We want to find the thickness of a film with (110) faces at which MgSiAs2 (I-42d) has a minimum direct gap of 0.873 eV, within 0.010 eV. The runs are done with PBEsol in VASP 6.6.1. Keep in mind that calculations are available only at 6.3, 8.4, 10.5 and 12.6 Å, so the answer has to be one of these settings.

A first run at 12.6 Å gives 0.963 eV. Result of the first run, at an extreme setting: too high. Settings on one side are therefore excluded, and 10.5 Å is run next. It gives 0.902 eV. Since the last step helped but did not reach the target, we push on to 6.3 Å and get 0.379 eV. We now know the target lies between 6.3 Å and 10.5 Å. Trying 8.4 Å in that interval, we find 0.872 eV. That is close enough to the target of 0.873 eV, and the search ends after four runs.